Using PBEsol in VASP, we calculate the minimum optical phonon frequency of 8 crystals of two elements one after the other until one reaches 47 cm⁻¹ within 4 cm⁻¹.

The starting point is the volume per atom of each candidate, which earlier calculations supply as follows.

```
candidate          volume per atom (Å³)
Sr2N (R-3m)                       28.68
RuS2 (Pa-3)                       14.47
CuSn (P4/nmm)                     18.41
NiRu (R-3m)                       12.03
Ta5Nb (P2/m)                      17.66
TiTa2 (P-3m1)                     17.26
MnFe3 (Pmm2)                       9.91
CoCu2 (CdI2 type)                 10.99
```

The choice of the next candidate follows a trend seen in earlier results for crystals of two elements: a larger volume per atom mostly comes with a lower minimum optical phonon frequency.

The first candidate is RuS2, and its minimum optical phonon frequency comes out as 179 cm⁻¹. We are above the target and move to CuSn, whose volume per atom of 18.41 Å³ is larger. This gives 44 cm⁻¹. The crystal therefore satisfies the condition, and the search stops here.